Target: a maximum zone-centre phonon frequency without LO shift of 326.9 cm⁻¹, within 20.0 cm⁻¹. Candidates: 10 crystals that contain indium. Method: MACE-MPA-0 in MACE, one candidate per run. Previous calculations provide the following volume per atom for the candidates.

```
candidate          volume per atom (Å³)
Ga2In4As3P3 (Cm)                 26.124
InAgBi2 (P-6m2)                  29.503
MgHfIn2O6 (P-6m2)                13.085
InSnTe2 (P4/mmm)                 32.055
Sc5In2N7 (C2/m)                  11.810
In3AgO2 (R-3m)                   22.074
ScIn2B3N6 (P31m)                 10.278
InAu2Sb (Pmmn)                   23.814
YIn2N3 (P-3m1)                   13.709
AlInP2 (P-4m2)                   23.486
```

Among crystals that contain indium, a larger volume per atom has mostly gone with a lower maximum zone-centre phonon frequency without LO shift in earlier results. The search uses this as a guide.

For YIn2N3, the first candidate, the maximum zone-centre phonon frequency without LO shift is 493.2 cm⁻¹.

Too high. A crystal with a larger volume per atom is chosen, In3AgO2 (22.074 Å³), and gives 464.7 cm⁻¹.

Since the value is above the target, the search moves to a larger volume per atom. Ga2In4As3P3, at 26.124 Å³, yields 333.8 cm⁻¹.

With this result inside the tolerance, the crystal is identified and the search is complete after three runs.